This search seeks the biaxial strain in the (010) plane for which the minimum direct gap of Na2H3CO4F (P2_1/m) equals 5.91 eV within 0.01 eV. All runs are r2SCAN calculations in VASP 6.6.1. Only the settings -2, -1, 0, +1 and +2 % are available for calculation.

At 0 %, the first run yields 5.98 eV. This value is too high. One run does not show which way to move, so a second run is made at −2 %. It gives 6.08 eV.

From a straight line through the last two results, the target lies at about +1.4 %. The next run is at +1 % and gives 5.91 eV. The deviation from 5.91 eV is within the tolerance. In total, the search took three runs.